# Screening crystals of space group P3m1 that contain oxygen for a target band gap

This search covers 15 crystals of space group P3m1 that contain oxygen and targets a band gap of 5.26 eV within 0.20 eV. The band gap is calculated for each candidate in turn, with r2SCAN in VASP. The crystal structures were relaxed beforehand with PBEsol.

The candidates and their known mean atomic mass are as follows.

| candidate | mean atomic mass (u) |
|---|---|
| Mg4HfGeO8 | 34.02 |
| Hf2Cd3SnO9 | 63.79 |
| InAgSO | 67.69 |
| W2SiGeO8 | 49.70 |
| AgSbSeO | 81.15 |
| ZnCuO2 | 40.23 |
| ScAlO3 | 23.99 |
| AgSbTeO | 93.31 |
| MgBeO2 | 16.33 |
| Zr2SiGeO8 | 34.26 |
| Hf2SnPb3O9 | 82.75 |
| Mg4SiGeO8 | 23.28 |
| AgSbSO | 69.42 |
| MgCdO2 | 42.18 |
| SiGeSn2O8 | 38.84 |

Among crystals of space group P3m1 that contain oxygen, a higher mean atomic mass has mostly gone with a smaller band gap in earlier results. We use this to pick candidates.

The first result, for AgSbSeO, is 0.00 eV. Since the value falls short, we try Mg4SiGeO8, whose mean atomic mass is lower at 23.28 u. It gives 4.66 eV. The value is too low, and MgBeO2, having a lower mean atomic mass of 16.33 u, is therefore examined. It gives 5.33 eV. With this result the crystal meets the target of 5.26 eV, and we stop after three runs.